Using PET-OMat-S in UPET, we search for the biaxial strain in the (0001) plane at which the basal-plane lattice thermal conductivity at 300 K of AlN (wurtzite) equals 216.5 W/(m K), give or take 6.0 W/(m K). Calculations are available only at -2, -1, 0, +1 and +2 %, so the answer has to be one of these settings.

A first calculation at 0 % yields 277.9 W/(m K). This is too high, and a single run does not tell us which way to move, so a second run is made at -2 %. It gives 339.6 W/(m K). The linear estimate from the last two runs is about +2.0 %. The nearest setting we can use is +2 %, giving 217.7 W/(m K). The result is therefore acceptable and no further runs are needed.

Here, in the order they were made, are all the runs discussed above.

```
strain (%)	basal-plane lattice thermal conductivity at 300 K (W/(m K))
0	277.9
-2	339.6
2	217.7
```